Among 12 crystals of four elements, one with a density of 3.7 g/cm³, within 0.2 g/cm³, was sought. The density was calculated for one candidate at a time with UPET at the PET-MAD-S 1.6 level. The following table lists the candidates together with their known mean atomic mass.

| candidate | mean atomic mass (u) |
|---|---|
| KAgSnF6 (F-43m) | 42.2 |
| Ge4Sn2Pb3C (R3m) | 116.2 |
| CuBC4N4 (P-43m) | 17.8 |
| V3InCu3Pd (P4mm) | 70.6 |
| GaIn3As2P2 (Cm) | 78.2 |
| AlB6Sb3N4 (Cm) | 36.7 |
| InGeSbS4 (I-4m2) | 62.5 |
| Mg4CdSe4S (Imm2) | 55.8 |
| Sc2GaInO6 (P-3m1) | 37.0 |
| Rb2HgBiF6 (Fm-3m) | 69.4 |
| TiTaNbN3 (C2/m) | 60.6 |
| TaMo2CN2 (P-6m2) | 68.8 |

The selection is guided by earlier results for crystals of four elements, in which a higher mean atomic mass mostly went with a higher density.

The search was started with Ge4Sn2Pb3C. Its density was found to be 6.8 g/cm³. The value exceeds the target. Accordingly, GaIn3As2P2, whose mean atomic mass is lower at 78.2 u, was calculated next and yielded 5.1 g/cm³. A linear estimate from the last two results indicated a mean atomic mass of about 46.9 u. The nearest remaining candidate, KAgSnF6 (42.2 u), yielded 3.8 g/cm³. This crystal is therefore the one that was sought, and the search is ended.